## Locating a wanted volume per atom among crystals of two elements

One candidate at a time, r2SCAN calculations in VASP give the volume per atom of 12 crystals of two elements, with the aim of reaching 12.9 Å³ within 0.4 Å³. The mean atomic mass of each candidate is already known and is listed below.

| candidate | mean atomic mass (u) |
|---|---|
| Cu3Ir (Fm-3m) | 95.71 |
| MnB2 (R-3m) | 25.52 |
| NbP4 (P4/mmm) | 43.36 |
| MoC (P6_3/mmc) | 53.98 |
| NbCu (NiAs type) | 78.23 |
| ZrRe2 (P6_3/mmc) | 154.55 |
| YNi (Pnma) | 73.80 |
| PtO (P4_2/mmc) | 105.54 |
| BiSb (P4/mmm) | 165.37 |
| NaPt2 (cubic Laves) | 137.72 |
| Ti2Ni (I4/mcm) | 51.48 |
| Zr3Pt (P6_3/mmc) | 117.19 |

Since earlier results for crystals of two elements show a higher mean atomic mass mostly going with a larger volume per atom, the mean atomic mass is used to guide the choice.

The first candidate is NaPt2, and its volume per atom comes out as 17.6 Å³. This is above the target, and PtO is chosen next for its lower mean atomic mass of 105.54 u. It yields 13.0 Å³. With this, the search has found the crystal it was looking for after two runs.